### Finding the biaxial strain in the (0001) plane that gives Si5PbC6 (P3m1) a chosen band gap

Which biaxial strain in the (0001) plane gives Si5PbC6 (P3m1) a band gap of 1.18 eV, within 0.02 eV? This is found by calculation, with GFN1-xTB in tblite. Calculations are limited to -3.6, -2.4, -1.2 and 0 %.

At 0 %, the first calculation gives 1.55 eV. -1.2 % comes next and gives 1.44 eV. The opening run, made at the end of the range, came out too high, which left only one direction to search. Drawing a straight line through the last two results puts the target near -4.0 %. At -3.6 %, the nearest available, the value is 1.18 eV. That is within the tolerance, so the search ends here.

Table of runs, in order of calculation.

| strain (%) | band gap (eV) |
|---|---|
| 0 | 1.55 |
| -1.2 | 1.44 |
| -3.6 | 1.18 |